**Finding a crystal with a set minimum direct gap among crystals that contain cadmium**

I searched 13 crystals that contain cadmium for one with a minimum direct gap of 4.1 eV, allowing 0.1 eV either way. The minimum direct gap of each candidate came from a separate HSE06 calculation in VASP. For the crystal structures, a relaxation with another method, r2SCAN, was done first. For each candidate, the mean atomic mass is already known, as listed below.

```
candidate	mean atomic mass (u)
CdHg2SeS2 (Cmc2_1)	109.4
CsCdCl3 (cubic perovskite)	70.3
MgCdSnO3 (Pmm2)	50.6
BeCd4Se5 (I-4)	85.4
Cd6SeS5 (P3m1)	76.1
V2CdO6 (C2/m)	34.5
HfCdO3 (I4/mcm)	67.8
ZnCd3Te4 (P3m1)	114.1
CdHgO2 (R-3m)	86.2
Sc3AlCd2O8 (R-3m)	36.8
MgCdS2 (P4/mmm)	50.2
MgZnCd2Te4 (Amm2)	103.1
Zn3CdTe4 (Pmm2)	102.4
```

Among crystals that contain cadmium, a higher mean atomic mass has mostly gone with a smaller minimum direct gap in earlier results. I used that to guide the choice.

1. The search begins with Cd6SeS5. Its minimum direct gap is 1.7 eV.
2. The value is too low. Going to a lower mean atomic mass leads to Sc3AlCd2O8 at 36.8 u, which gives 4.1 eV.

This is close enough to the target of 4.1 eV, so the search ends here, after two runs.